Searching among crystals of space group Pm for a given mean nearest-neighbour distance

The task: find which of 10 crystals of space group Pm reaches a mean nearest-neighbour distance of 2.4943 Å, within 0.0300 Å, calculating one candidate at a time with PBE in VASP. For all candidates the mean atomic mass is known beforehand:

<table>
<tr><th>candidate</th><th>mean atomic mass (u)</th></tr>
<tr><td>ZnBe2Al2Cu</td><td>33.5</td></tr>
<tr><td>ZrSiGe3SnN8</td><td>40.6</td></tr>
<tr><td>Mg4Zn4Te5Se3</td><td>77.1</td></tr>
<tr><td>LiNbSO</td><td>37.0</td></tr>
<tr><td>Ga4AsP2N</td><td>53.7</td></tr>
<tr><td>AlIn3AsP3</td><td>67.4</td></tr>
<tr><td>Fe3NiB4</td><td>33.7</td></tr>
<tr><td>PdPt5SiGe2</td><td>139.5</td></tr>
<tr><td>Ni3RuSi4</td><td>48.7</td></tr>
<tr><td>KNaH2S2</td><td>21.4</td></tr>
</table>

Among crystals of space group Pm, a higher mean atomic mass mostly goes with a larger mean nearest-neighbour distance, according to earlier results. The search uses this.

The first result, for Mg4Zn4Te5Se3, is 2.6123 Å. This is more than the target, which points toward a lower mean atomic mass. AlIn3AsP3, with 67.4 u, gives 2.4909 Å. That meets the target of 2.4943 Å, and the search stops after two runs.